## On the biaxial strain in the (100) plane required for a given mean nearest-neighbour distance in Al3InPd2 (Fmm2)

The aim is to find the biaxial strain in the (100) plane at which Al3InPd2 (Fmm2) has a mean nearest-neighbour distance of 2.636 Å, to within 0.003 Å. Calculations were carried out with MACE-MPA-0 in MACE. Results can be obtained at -2, -1, 0, +1 and +2 %, but not at intermediate or further settings.

The value obtained at 0 %, the starting point, is 2.649 Å. The result up to this point is too high. Given that stretching a crystal usually moves its atoms apart, the setting -1 % is taken next, and it gives 2.635 Å. As this lies within the tolerance around the target value, 2.636 Å, the search stops here after two runs.